### Surface energy across films that contain aluminium: searching for a target value

We have 13 films that contain aluminium and want the one whose surface energy is 0.78 J/m², give or take 0.06 J/m². Each candidate is calculated separately with PET-MAD-S 1.6+D3(BJ) in UPET. For each candidate, the mean nearest-neighbour distance is known from earlier work. The table lists them.

```json
[
  {"candidate": "Sc5AlN6(100)", "crystal structure": "C2/m", "film": "20.1 Å", "mean nearest-neighbour distance (Å)": 2.1540},
  {"candidate": "Al2O3(100)", "crystal structure": "C2/m", "film": "11.5 Å", "mean nearest-neighbour distance (Å)": 1.7815},
  {"candidate": "Al2In2AsN3(010)", "crystal structure": "Cm", "film": "8.8 Å", "mean nearest-neighbour distance (Å)": 1.9934},
  {"candidate": "AlGaSe3(010)", "crystal structure": "Cm", "film": "5.7 Å", "mean nearest-neighbour distance (Å)": 2.3632},
  {"candidate": "AlBN2(11-20)", "crystal structure": "R3m", "film": "8.5 Å", "mean nearest-neighbour distance (Å)": 1.5925},
  {"candidate": "AlGa5P6(010)", "crystal structure": "Cm", "film": "11.5 Å", "mean nearest-neighbour distance (Å)": 2.3283},
  {"candidate": "Al2Ga3SbAs3N3(10-10)", "crystal structure": "P31m", "film": "10.3 Å", "mean nearest-neighbour distance (Å)": 2.0768},
  {"candidate": "Al2InSb3(11-20)", "crystal structure": "P3m1", "film": "6.7 Å", "mean nearest-neighbour distance (Å)": 2.6733},
  {"candidate": "AlGa3Bi2As2(010)", "crystal structure": "Cm", "film": "10.8 Å", "mean nearest-neighbour distance (Å)": 2.5155},
  {"candidate": "AlGa3As3P(11-20)", "crystal structure": "R3m", "film": "9.9 Å", "mean nearest-neighbour distance (Å)": 2.3934},
  {"candidate": "Al3GaSb4(11-20)", "crystal structure": "R3m", "film": "6.6 Å", "mean nearest-neighbour distance (Å)": 2.6395},
  {"candidate": "AlAs(110)", "crystal structure": "zinc blende", "film": "4.1 Å", "mean nearest-neighbour distance (Å)": 2.3871},
  {"candidate": "LiAlO2(001)", "crystal structure": "P4_12_12", "film": "6.3 Å", "mean nearest-neighbour distance (Å)": 1.7321}
]
```

A rule of thumb from earlier work on films that contain aluminium: where the mean nearest-neighbour distance is larger, the surface energy is mostly lower. This guides the choice here.

First up is Sc5AlN6(100), with a surface energy of 1.68 J/m².

That is too high, so the next candidate should have a larger mean nearest-neighbour distance: Al2InSb3(11-20), with 2.6733 Å. It gives 0.70 J/m².

A straight line through the last two results puts the target at a mean nearest-neighbour distance of about 2.6309 Å. Of the remaining candidates, Al3GaSb4(11-20) comes nearest (2.6395 Å), and it gives 0.77 J/m².

So this crystal is the one, found after three runs.